At which biaxial strain in the (0001) plane does the density of Si3N4 (P31c) reach 3.191 g/cm³, within 0.007 g/cm³? This was determined by PET-MAD-S 1.6 calculations in UPET 0.3.1. Runs can be carried out at -3, -2, -1 and 0 % and at no other settings.

Starting at -3 %, the calculation returns 3.330 g/cm³. The result up to this point is too high. Given that stretching a crystal usually lowers its density, the setting -1 % is taken next, and it gives 3.236 g/cm³. A linear estimate from the last two results places the target near 0.0 %, so the next run is made at 0 %, yielding 3.189 g/cm³. This value meets the target within the tolerance, and the search is therefore complete.

The table below lists each run described above, in the sequence in which it was performed.

| strain (%) | density (g/cm³) |
|---|---|
| -3 | 3.330 |
| -1 | 3.236 |
| 0 | 3.189 |